We look for the crystal among 9 crystals that contain gallium whose effective hole mass is 0.40 mₑ, within 0.01 mₑ, and calculate the effective hole mass of one candidate at a time with PBE+D3 in SIESTA 5.4.2. The crystal structures rest on a relaxation with PBE+D3(BJ), carried out before the present calculations.

The table below collects the minimum direct gap of every candidate, taken from earlier calculations.

| candidate | structure | minimum direct gap (eV) |
|---|---|---|
| Ga3InSe4 | Cm | 0.6 |
| GaIn3S4 | Cm | 0.9 |
| GaIn5Se6 | Cm | 0.4 |
| Ga4TeSe2S | R3m | 0.6 |
| Ga5InSe4S2 | Cm | 0.9 |
| Ga3InS4 | P3m1 | 1.3 |
| GaIn3Se4 | Cm | 0.4 |
| Ga3InSe4 | P3m1 | 0.6 |
| Ga8Te3Se3S2 | Pm | 0.6 |

The choice follows a trend from earlier results for crystals that contain gallium: those with a larger minimum direct gap mostly have a larger effective hole mass. The first candidate is GaIn5Se6, and its effective hole mass is 0.11 mₑ. The value lies below the target, and Ga3InS4, with a larger minimum direct gap of 1.3 eV, comes next. The calculation yields 0.40 mₑ. The search therefore ends with this crystal, after two runs.